# Selection of a crystal from crystals that contain sulfur by its formation energy

The question is which of 10 crystals that contain sulfur has a formation energy of -0.41 eV/atom, within 0.04 eV/atom. The formation energy is calculated with PBE in CP2K, one candidate at a time.

The volume per atom of each candidate is known from earlier calculations. The values are listed below.

```json
[
  {"candidate": "Hg5Se2S3 (R3m)", "volume per atom (Å³)": 28.71},
  {"candidate": "Zn6Te4SeS (P3)", "volume per atom (Å³)": 27.11},
  {"candidate": "Cd4Te2SeS (Pm)", "volume per atom (Å³)": 32.21},
  {"candidate": "Ca2Ir2S5O (Amm2)", "volume per atom (Å³)": 18.00},
  {"candidate": "InSbS2O2 (Cmmm)", "volume per atom (Å³)": 18.54},
  {"candidate": "ZnSO4 (F-43m)", "volume per atom (Å³)": 20.50},
  {"candidate": "Pb4SeS3 (Pm-3m)", "volume per atom (Å³)": 27.90},
  {"candidate": "NaSbS2 (R-3m)", "volume per atom (Å³)": 23.50},
  {"candidate": "Hf3TiS8 (Pmm2)", "volume per atom (Å³)": 25.43},
  {"candidate": "GeSnSb4S8 (P1)", "volume per atom (Å³)": 29.36}
]
```

Earlier results for crystals that contain sulfur show a trend. Those with a larger volume per atom mostly have a higher formation energy. This guides the choice of candidates.

The first calculation is for Hg5Se2S3. The result is -0.18 eV/atom. The last result is too high. A crystal with a smaller volume per atom is next. This is Hf3TiS8, with a volume per atom of 25.43 Å³. It gives -1.47 eV/atom. A linear estimate from the last two results gives a volume per atom of about 28.13 Å³. The closest remaining candidate is Pb4SeS3, with 27.90 Å³. Its result is -0.53 eV/atom. Outcome: no crystal found. Range expected for the volume per atom: 27.90 Å³ to 28.71 Å³. This range follows from the results so far and the search rule. No untried candidate lies within it. Closest result: -0.53 eV/atom, obtained for Pb4SeS3. Runs made in total: three runs.